We are looking for a crystal among 12 films that contain selenium with an ionisation energy of 5.92 eV, give or take 0.04 eV. Each candidate is calculated in turn with LDA in PySCF. All geometries were relaxed with r2SCAN beforehand.

We start from the band gap of the candidates, which earlier calculations have already provided.

```
candidate,crystal structure,film,band gap (eV)
Cd3SeS2(110),Cmc2_1,18.8 Å,1.11
CdSe(110),zinc blende,8.8 Å,1.27
SnPb2Se3(100),I4/mmm,4.3 Å,1.24
Pb7SeS6(100),C2/m,8.6 Å,0.55
Cd2SeS(100),P4/nmm,8.0 Å,0.62
Ag3PSe4(100),Pmn2_1,3.9 Å,1.09
PdTeSe(11-20),P3m1,3.9 Å,0.55
Ge2TeSe(010),Cm,4.0 Å,0.88
PtSnSe(001),P2_13,9.5 Å,0.49
Cd2TeSe(11-20),P3m1,8.9 Å,1.41
HgSe(110),zinc blende,4.3 Å,1.19
Pb3Se2S(001),Immm,12.8 Å,0.83
```

To choose among the candidates, we lean on earlier results for films that contain selenium. In those, a larger band gap mostly came with a higher ionisation energy.

Starting with Pb7SeS6(100), we get 4.92 eV.

The result is below the target, so we move to a larger band gap and try CdSe(110), at 1.27 eV. It gives 5.90 eV.

This is close enough to the target of 5.92 eV, so the search ends with this crystal after two runs.